This section looks for one among 10 crystals of space group R-3m with a maximum zone-centre phonon frequency without LO shift of 237.1 cm⁻¹, within 10.0 cm⁻¹. Candidates are calculated one at a time with PBE in VASP. The table below lists the volume per atom of each candidate. These values come from earlier calculations.

```
candidate  volume per atom (Å³)
Hf2SiC                   15.626
ZrMoSi2                  17.474
As                       22.667
NaInF4                   13.398
NaBiO2                   15.588
LiBiO2                   13.801
Ag2BrCl                  23.441
K2BrCl                   35.036
Cs2Rb2PBr                51.560
KBiO2                    18.013
```

Earlier work on crystals of space group R-3m gives a rule. A larger volume per atom mostly means a lower maximum zone-centre phonon frequency without LO shift. The search follows this rule.

The search starts with Hf2SiC. It gives 567.4 cm⁻¹.

Since this is too high, K2BrCl is chosen next. Its volume per atom, 35.036 Å³, is larger. It gives 141.2 cm⁻¹.

This falls short of the target. The next crystal, Ag2BrCl, has a smaller volume per atom of 23.441 Å³. Its result is 149.2 cm⁻¹.

The value is too low. So the search moves to a smaller volume per atom. The next candidate is KBiO2 (18.013 Å³), which gives 383.5 cm⁻¹.

A straight line through the last two results puts the target at a volume per atom of about 21.405 Å³. Of the candidates left, As comes nearest, at 22.667 Å³. It gives 243.5 cm⁻¹.

This crystal is the one sought. The search took five runs.